There are 12 crystals of four elements to choose from. The aim is a mean nearest-neighbour distance of 2.6931 Å, within 0.0400 Å. Candidates are calculated one after the other with PET-OMat-S in UPET.

For every candidate, the mean atomic mass is known beforehand. The following table gives it.

```
candidate,structure,mean atomic mass (u)
Nb2InAsS4,P-3m1,63.0
Ta3NbN4O4,Cm,63.0
CoNiPtSi3,R3m,66.2
In4Sb2AsP,R3m,101.1
Cs2ZrNi3F12,R-3m,42.3
Cs4SnPbSe6,Cm,110.9
Ga2In2Sb3P,R3m,95.7
Zr2HfTiO8,P2/m,44.7
Cs2LiSbBr6,Amm2,87.4
In2Co3Pd3Sn2,Pmm2,96.3
Ti2GePbO6,I4mm,47.2
Fe3CoNi7Pd,Pmm2,62.0
```

We use a rule from earlier results for crystals of four elements. In these crystals, the mean nearest-neighbour distance mostly rises with the mean atomic mass. So a higher mean atomic mass points to a larger mean nearest-neighbour distance.

In2Co3Pd3Sn2 is the first candidate. It gives a mean nearest-neighbour distance of 2.5828 Å. The value lies below the target. So the next candidate should have a higher mean atomic mass. We take In4Sb2AsP, whose mean atomic mass is 101.1 u. The result is 2.7128 Å. This value is close enough to 2.6931 Å. The search is complete after two runs.